We search 10 crystals of space group Amm2 for a band gap of 1.15 eV, within 0.10 eV. Each candidate needs its own calculation. These use LDA in GPAW 26.7.0. Before these calculations, all structures were relaxed with PBE.

The following table gives the known mean atomic mass of every candidate.

```
candidate,mean atomic mass (u)
TaRe2Mo2P5,90.01
SrZrO3,45.37
TiPbSO2,63.83
HfGeO3,59.82
TiGeO3,33.70
Zr2Pb2Se5S,102.38
TaPb2BiO6,90.03
ZrHf2TiO8,52.01
ZrGeO3,42.37
Y2GaSn2As,93.31
```

For crystals of space group Amm2, earlier results link two properties. A higher mean atomic mass mostly comes with a smaller band gap. We pick candidates with this in mind.

The first candidate is ZrGeO3. Its band gap comes out as 2.44 eV. This is too high. So we pick a crystal with a higher mean atomic mass: TiPbSO2, with 63.83 u. It gives 1.18 eV. The tolerance is met. We have found the crystal we were looking for.